At which biaxial strain in the (001) plane does the mean nearest-neighbour distance of ZrTi3O8 (Pm) reach 1.8521 Å, within 0.0004 Å? r2SCAN calculations in the unnamed plane-wave code answer this. Only -2.4, -1.6, -0.8 and 0 % are available as settings for the runs.

We begin with 0 %. The result is 1.8570 Å. The current result is too high. We use the fact that stretching a crystal usually moves its atoms apart and choose -1.6 % as the next setting. This run gives 1.8520 Å. That is close enough to the target 1.8521 Å, and the search ends. It takes two runs in total.